The estimated Vickers hardness is to be 5.73 GPa, within 0.10 GPa, for one of 12 crystals that contain gallium. Candidates are calculated singly with MACE-MPA-0, using MACE 0.3.16.

The following table lists the bulk modulus for each candidate, taken from earlier calculations.

```
candidate       structure  bulk modulus (GPa)
Al2Ga2In2SbAs5         C2               58.16
AlGa2P3             I-4m2               85.48
GaIn3P4              Pmm2               70.27
Ga5AsP4              Imm2               79.31
Al2GaSb2As             Cm               54.45
AlGa3P2N2              Cm               86.54
Ga3In2As5            Imm2               55.87
Al3Ga4As7              Cm               72.86
Al2Ga2InAs4P           Cm               70.41
AlGa3Sb3As           P3m1               52.36
GaIn3As4             P3m1               52.66
Ga3InAs4            P-43m               56.48
```

Earlier results for crystals that contain gallium show that those with a higher bulk modulus mostly have a higher estimated Vickers hardness. This guides the choice.

Candidate 1 is GaIn3P4, with an estimated Vickers hardness of 4.71 GPa. Too low, so Ga5AsP4 is tried next, with its higher bulk modulus of 79.31 GPa. Result: 6.38 GPa. From the last two results, a straight line places the target at about 75.79 GPa in bulk modulus. We take Al3Ga4As7 (72.86 GPa) and obtain 5.16 GPa. Result: no crystal found. On the evidence so far and the rule behind the search, the bulk modulus of the crystal sought is expected to lie between 72.86 GPa and 79.31 GPa. The remaining candidates all fall outside this range. For reference, the closest value was 5.16 GPa, obtained for Al3Ga4As7.